# Finding a crystal with a given minimum optical phonon frequency among crystals that contain aluminium

The task is to pick, from 14 crystals that contain aluminium, one with a minimum optical phonon frequency of 228 cm⁻¹, allowing 7 cm⁻¹ either way. The minimum optical phonon frequency of each candidate is calculated with PET-OMat-S in UPET, one at a time.

Before starting, it helps to look at the bulk modulus of the candidates, which earlier calculations have already provided.

```
candidate     structure  bulk modulus (GPa)
Zn2AlCo3         I4/mmm                 162
AlNi3        Cu3Au type                 186
AlNiCuW            P4mm                 184
AlGaS3              R3c                  89
Al5CoNi2Rh2        C2/m                 170
AlGa4In3N8           Pm                 147
Al4PN3            P-43m                 155
Al2B3Sb5            R3m                  66
Ti2AlCo2Ir         Amm2                 175
Al3BSbP3           P3m1                  76
AlMoN2            P-3m1                 289
Al2GaAsN2          Imm2                 123
Al4As3P           P-43m                  71
Al5Ga2InN8        P-42m                 175
```

Earlier results for crystals that contain aluminium show that those with a higher bulk modulus mostly have a higher minimum optical phonon frequency. We used this to guide our choice of candidates. The calculation for Al2GaAsN2, the first candidate, gives 138 cm⁻¹. This is too low, so we next take a crystal with a higher bulk modulus: AlNi3, whose bulk modulus is 186 GPa. It gives 205 cm⁻¹. We need to bring the value up, so the next crystal should have a higher bulk modulus. We pick AlMoN2 (289 GPa) and get 225 cm⁻¹. This crystal is therefore the one we set out to find, with 228 cm⁻¹ as the target, and no further candidates needed checking.